## Adjustment of the mean nearest-neighbour distance of NiRuGe2 (Pmc2_1) through the biaxial strain in the (001) plane

The question addressed here is which biaxial strain in the (001) plane yields a mean nearest-neighbour distance of 2.4186 Å for NiRuGe2 (Pmc2_1), within 0.0008 Å. It is answered by PET-OMat-S calculations in UPET. The set of settings for which runs are possible is limited to -1.2, 0, +1.2 and +2.4 %.

The first calculation, at 0 %, gives 2.4137 Å. The last value was found to be too low. This points to the side of +1.2 %, because stretching a crystal usually moves its atoms apart, and a value of 2.4188 Å was obtained with that setting. Since the deviation from 2.4186 Å is within the tolerance, this setting was accepted and the search was terminated after two runs. An interpolation between the runs places the exact value of 2.4186 Å at about +1.15 %.